### Search among crystals that contain indium for a given elastic constant C11

The question is which of 15 crystals that contain indium has an elastic constant C11 of 77.29 GPa, within 8.00 GPa. The elastic constant C11 is calculated with SevenNet-l3i5 in SevenNet 0.13.0, one candidate after the other. The following table gives the known formation energy of the candidates. All values are from earlier calculations.

| candidate | formation energy (eV/atom) |
|---|---|
| Hf2Ga2InN5 (R-3m) | −0.673 |
| ScGaIn2O6 (P-6m2) | −2.097 |
| InAuPdSn (P3m1) | −0.368 |
| Hf3InN4 (Pm-3m) | −1.176 |
| AlGaIn2Se6 (P-6m2) | −0.464 |
| InCuF4 (R-3m) | −1.909 |
| InRuSn4 (I4/mcm) | −0.053 |
| ZnIn4CdO8 (F-43m) | −1.483 |
| Sc2GaInS6 (R3) | −1.168 |
| In2SbP (R3m) | −0.135 |
| ScZn2InO5 (P6_3/mmc) | −2.007 |
| InRePb2O6 (Fm-3m) | −1.250 |
| MgZrInC (P-6m2) | −0.285 |
| HfIn2CdO6 (P-6m2) | −1.803 |
| In5As2P3 (R3m) | −0.228 |

Among crystals that contain indium, a higher formation energy mostly goes with a lower elastic constant C11. Earlier results show this, and the search uses it. First candidate: Sc2GaInS6. Result: 109.65 GPa. Too high. We pick a candidate with a higher formation energy, Hf2Ga2InN5 (−0.673 eV/atom). The result is 281.06 GPa. Hf2Ga2InN5 goes the wrong way. The formation energy alone does not decide the result. We continue. Since the value was too high, InRuSn4 was calculated next, as its formation energy of −0.053 eV/atom was higher. The result was 72.04 GPa. This is the one that was looked for. The search stops after three runs.